CaS (rock salt): vary biaxial strain in the (001) plane until the minimum direct gap is 5.215 eV (tolerance 0.020 eV). Calculated with GLLB-SC using GPAW. Relaxation was done separately, with PBEsol. Runs are available only at -1.5, -0.75, 0, +0.75 and +1.5 %.

The first calculation, at +1.5 %, gives 5.393 eV. Result of the first run is above the target. That run already sat at the limit of the range, so the search can only move one way. 0 % gives 5.334 eV.

Still short of the target. Further on at -0.75 % gives 5.260 eV. A line through the last two results gives about -1.21 %. Nearest setting is -1.5 %, result 5.181 eV. No setting meets the tolerance. -1.5 % and -0.75 % are neighbouring settings and the target of 5.215 eV lies between their results, but neither is close enough. Closest: -1.5 %, at 5.181 eV. Linear interpolation between the two reaches the target at about -1.18 %.